## A worked example: the volume per atom of Si3SnO8 (Pmm2) as a function of the strain along [001] under uniaxial stress

In this example, the question is at which strain along [001] under uniaxial stress the volume per atom of Si3SnO8 (Pmm2) reaches 8.814 Å³, within 0.006 Å³. To answer it, we run calculations with PET-MAD-S 1.6 in UPET 0.3.1. Before you choose, check which settings are available. The calculations exist only for -2, -1, 0, +1 and +2 %.

The first calculation, at 0 %, gives 8.871 Å³. So far the value is too high. Since stretching a crystal usually gives it more volume, the next setting should lie on the side this points to, so we try -2 %. It gives 8.811 Å³. That is within the tolerance of the target, so the search is finished.